I want the biaxial strain in the (100) plane at which the density of CeRu2Si2 (I4/mmm) reaches 8.071 g/cm³, within 0.010 g/cm³. I calculate it with PBEsol in the unnamed plane-wave code. Runs are possible at -3, -2, -1 and 0 % only.

At 0 % the result is 7.985 g/cm³. The value so far is too low. Since stretching a crystal usually lowers its density, I moved to -2 %, which gave 8.160 g/cm³. A straight line through the last two runs reaches the target at about -1.0 %. The nearest setting available is -1 %, which gives 8.070 g/cm³. That meets the target of 8.071 g/cm³, and I end the search.